# Target volume per atom for AlP (zinc blende): a search over biaxial strain in the plane normal to [001]

The aim is to find the biaxial strain in the plane normal to [001] at which AlP (zinc blende) has a volume per atom of 21.18 Å³, to within 0.04 Å³. I use r2SCAN in the unnamed code. Runs are available at -2.27, 0, +0.44, +1.86, +2.49 and +3.1 % and at no other settings.

Run one, at 0 %: 20.56 Å³. The value so far is too low. Since stretching a crystal usually gives it more volume, I moved to +2.49 %, which gives 21.05 Å³. A straight line through the last two runs reaches the target at about +3.15 %. The nearest available setting is +3.1 %, which gives 21.16 Å³. It matches the target of 21.18 Å³ within the tolerance. Search complete.

Below are the runs described above, listed from first to last.

| strain (%) | volume per atom (Å³) |
|---|---|
| 0 | 20.56 |
| 2.49 | 21.05 |
| 3.1 | 21.16 |